Using r2SCAN0 in VASP, we calculate the minimum direct gap of 13 crystals that contain indium one by one until a value of 3.617 eV, within 0.200 eV, is found. The crystal structures used here had been relaxed beforehand with PBEsol. The table below gives the mean atomic mass of each candidate, which is known beforehand.

```
candidate          mean atomic mass (u)
ScInSi2O7 (C2)                    29.81
Al2GaInO6 (P-6m2)                 33.45
InAlN2 (Pmc2_1)                   42.45
Ga2InAs3 (P3m1)                   79.84
MgAlInO4 (R3m)                    32.87
InAlSb2 (P-4m2)                   96.33
Al5InN6 (C2/m)                    27.81
Y3InN4 (Pm-3m)                    54.70
GaInAs2 (P-4m2)                   83.60
AlIn4BAs6 (P3m1)                  78.88
InSe (Pnnm)                       96.90
Sc2GaInO6 (P-6m2)                 37.04
AlIn2As3 (P3m1)                   80.23
```

Among crystals that contain indium, a higher mean atomic mass mostly goes with a smaller minimum direct gap, as earlier results show. This tells us which candidates to try first.

Our first calculation is for Al5InN6, and the result is 6.015 eV. The result lies above the target, and we therefore turn to a crystal with a higher mean atomic mass: Y3InN4, whose mean atomic mass is 54.70 u. It gives 1.496 eV. A straight line through the last two results puts the target at a mean atomic mass of about 42.08 u. Of the candidates left, InAlN2 comes nearest, at 42.45 u, and it gives 3.562 eV. This crystal therefore meets the target of 3.617 eV within the tolerance, and the search ends after three runs.